## Selection of a crystal with a given formation energy from crystals of the NiAs type that contain tellurium

Objective: identify which of 8 crystals of the NiAs type that contain tellurium has a formation energy of -0.215 eV/atom, within 0.030 eV/atom. The formation energy is calculated for one candidate at a time with SevenNet-l3i5 in SevenNet.

The mean nearest-neighbour distance of each candidate, known from earlier calculations, is listed below.

| candidate | mean nearest-neighbour distance (Å) |
|---|---|
| MgTe | 2.9907 |
| FeTe | 2.6074 |
| ZrTe | 2.9383 |
| CrTe | 2.8598 |
| NiTe | 2.6534 |
| CoTe | 2.6166 |
| PtTe | 2.8387 |
| PdTe | 2.8261 |

Among crystals of the NiAs type that contain tellurium, a larger mean nearest-neighbour distance has mostly gone with a lower formation energy in earlier results. The next candidate is chosen on this basis.

1. Candidate 1: MgTe. Calculated formation energy: -0.818 eV/atom.
2. Below target. Selecting a smaller mean nearest-neighbour distance: CoTe, mean nearest-neighbour distance 2.6166 Å, result -0.100 eV/atom.
3. The two most recent results, on a straight line, reach the target at a mean nearest-neighbour distance of approximately 2.6765 Å. Calculated next: NiTe (2.6534 Å), with -0.214 eV/atom.

The value lies within the tolerance around the target of -0.215 eV/atom, so this crystal is the one sought.